The aim was to find the strain along [001] under uniaxial stress at which the volume per atom of PbTe (rock salt) reached 36.2 Å³, within 0.1 Å³. This was answered with optB88-vdW calculations in CP2K. No runs were possible between or beyond the listed settings, which were -2, -1, 0, +1 and +2 %.

The run at −1 % came first and gave 36.5 Å³. The value so far was too high. Since stretching a crystal usually gives it more volume, the next run used −2 %, which gave 36.2 Å³. With this the target was reached within the tolerance. The search took two runs in total.